Setting the volume per atom of AlP (zinc blende) by pressure

We looked for the pressure that brings the volume per atom of AlP (zinc blende) to 20.28 Å³ (tolerance 0.02 Å³), calculating with PET-MAD-S 1.6 in UPET 0.3.1. We can carry out calculations at 0, 0.5, 1 and 1.5 GPa, and at no other settings.

We started at 0.5 GPa, which gives 20.40 Å³. The value so far is too high. Since pressure lowers the volume per atom, the next run uses 1.5 GPa, which gives 20.16 Å³. The last two points, joined by a straight line, meet the target at about 1.00 GPa. We used 1 GPa, the nearest setting, which gives 20.27 Å³. That falls within the tolerance, which ends the search after three runs.